Choosing the biaxial strain in the (0001) plane for a wanted in-plane stress of Al5Co2 (P6_3/mmc)

Which biaxial strain in the (0001) plane brings the in-plane stress of Al5Co2 (P6_3/mmc) to 8.275 GPa, within 0.900 GPa? r2SCAN calculations in VASP 6.6.1 give the answer. Settings are limited to -3, -1.5, +1.5 and +3 %.

Starting at -3 % gives -10.138 GPa.

The value so far is too low. Since more stretching needs more tensile stress, the next run uses -1.5 %, which gives -4.863 GPa.

The step helped but was too small, so +1.5 % is tried next and gives 4.385 GPa.

The linear estimate from the last two runs is about +2.8 %, so the next run is at +3 %, the nearest setting: 8.264 GPa.

With this result inside the tolerance, the search is complete.